Target: an ionisation energy of 5.32 eV, within 0.03 eV, among 12 films that contain phosphorus. Each candidate is calculated in turn using PW91 in SIESTA. Structures come from an earlier relaxation with PBEsol. For each candidate, the band gap from earlier calculations is as follows.

\begin{tabular}{lrrr}
\hline
candidate & crystal structure & film & band gap (eV) \\
\hline
K4ZnAsP(11-20) & R3m & 5.6 Å & 0.977 \\
Pb2P2S7(001) & C2 & 21.8 Å & 1.976 \\
Al2PN(11-20) & P3m1 & 5.2 Å & 1.426 \\
AlGa2P2N(100) & Imm2 & 7.2 Å & 0.477 \\
AlIn2P3(100) & I-4m2 & 4.1 Å & 1.845 \\
B2PN(11-20) & R3m & 8.7 Å & 0.236 \\
Li3PS4(100) & I-42m & 11.1 Å & 2.327 \\
AlInP2(11-20) & R3m & 8.0 Å & 1.456 \\
Si4PN3O2(110) & – & 9 Å, P at the surface & 1.860 \\
Ga2In2As3P(010) & Cm & 10.3 Å & 0.898 \\
AlGa2AsP2(11-20) & P3m1 & 3.9 Å & 1.900 \\
In2SbP(11-20) & P3m1 & 8.7 Å & 1.213 \\
\hline
\end{tabular}

Earlier results for films that contain phosphorus show that those with a larger band gap mostly have a higher ionisation energy, which guides the choice.

The first candidate is B2PN(11-20), with an ionisation energy of 4.83 eV.

The result falls short, so a larger band gap is tried: AlGa2P2N(100), at 0.477 eV, gives 4.96 eV.

A straight line through the last two results puts the target at a band gap of about 1.144 eV. Of those left, In2SbP(11-20) comes nearest (1.213 eV) and gives 4.87 eV.

In2SbP(11-20) runs against the expected trend and moves away from the target. Other factors besides the band gap play a part. The search continues. As the value is below the target, Al2PN(11-20) is chosen next for its larger band gap of 1.426 eV. It yields 5.30 eV.

The search ends with this crystal, which meets the target after four runs.